**Looking through crystals that contain sulfur for the density we are after**

Take 12 crystals that contain sulfur. We look for a density of 5.78 g/cm³, with a tolerance of 0.10 g/cm³. We calculate one crystal after another with PBE+D3(BJ) in VASP 6.6.1. Before any run, we have the mean atomic mass of each candidate. It is listed below.

| candidate | structure | mean atomic mass (u) |
|---|---|---|
| Bi2SeS2 | Pm | 112.21 |
| Hf2W2Se3S5 | P3m1 | 93.49 |
| TiReS4 | P-3m1 | 60.39 |
| NbSbS4 | P-6m2 | 57.15 |
| Bi4SeS | P-3m1 | 157.83 |
| BiSb5S6 | P3m1 | 84.18 |
| BiSb3S4Br4 | Pm | 85.18 |
| Ta2SiS2 | R-3m | 90.82 |
| PtS2 | P6_3mc | 86.40 |
| V4Te2Se3S3 | Pm | 66.01 |
| ZrHf4S10 | C2/m | 75.05 |
| TaMoTe3S | P3m1 | 115.29 |

We can lean on earlier results for crystals that contain sulfur. In those, the density is mostly higher where the mean atomic mass is higher. So we pick candidates with that in mind.

Take TaMoTe3S first. It gives 8.26 g/cm³. The value is above the target. Next comes a crystal with a lower mean atomic mass: V4Te2Se3S3, at 66.01 u. Its result is 5.70 g/cm³. This meets 5.78 g/cm³ within the tolerance. So the search has found its crystal.